At what biaxial strain in the (0001) plane does Na5BrCl4 (R-3m) have a mean nearest-neighbour distance of 2.796 Å, within 0.002 Å? This is determined by calculation, using LDA in CP2K. Calculations can only be run at the following settings: -2.4, -1.2, 0, +1.2 and +2.4 %.

A first calculation at 0 % yields 2.771 Å. With the current result too low, the search moves to +1.2 %, because stretching a crystal usually moves its atoms apart. The new value is 2.783 Å. Drawing a straight line through the two most recent results puts the target near +2.5 %. At +2.4 %, the closest available setting, the result is 2.795 Å. This is within tolerance of the target, so the search ends after three runs.